A crystal with a net spin moment per atom of 0.70 μB, within 0.07 μB, was sought among 9 films that contain sulfur. The net spin moment per atom was calculated for one candidate after another with PBEsol in VASP. From earlier calculations, the following values of mean nearest-neighbour distance are available for the candidates:

```
candidate        crystal structure                     film  mean nearest-neighbour distance (Å)
Ru3W3S2O10(100)                  –   10 Å, S at the surface                                 1.97
Cu3SO2(101)                      –    8 Å, S at the surface                                 1.94
KGdS2(11-20)                  R-3m                    8.1 Å                                 2.75
GdYS2(001)                       –  11 Å, Gd at the surface                                 2.70
Cr2SO3(100)                      –    9 Å, S at the surface                                 1.89
La2FeS2O2(010)                C2/m                    3.9 Å                                 2.12
NaCrS2(11-20)                 R-3m                    7.1 Å                                 2.41
MnS(001)                 rock salt                    7.4 Å                                 2.47
TlFeNiS2(100)                I-4m2                    5.5 Å                                 2.29
```

Among films that contain sulfur, earlier results indicate that the net spin moment per atom is mostly larger where the mean nearest-neighbour distance is larger. This served as a guide in the search.

1. For Cu3SO2(101), the first candidate, the net spin moment per atom came out as 0.05 μB.
2. To bring the result up, La2FeS2O2(010) was taken next, as its mean nearest-neighbour distance of 2.12 Å is larger. It gave 0.57 μB.
3. Too low a result was obtained, and the next candidate, TlFeNiS2(100), was picked for its larger mean nearest-neighbour distance of 2.29 Å. Its result is 0.06 μB.
4. The result for TlFeNiS2(100) moved away from the target, against the rule of thumb, so the mean nearest-neighbour distance is not all that counts. The search was continued. To bring the result up, NaCrS2(11-20) was taken next, as its mean nearest-neighbour distance of 2.41 Å is larger. It gave 0.75 μB.

This agrees with the target of 0.70 μB within the tolerance, and the search was concluded with this crystal. In total, four runs were made.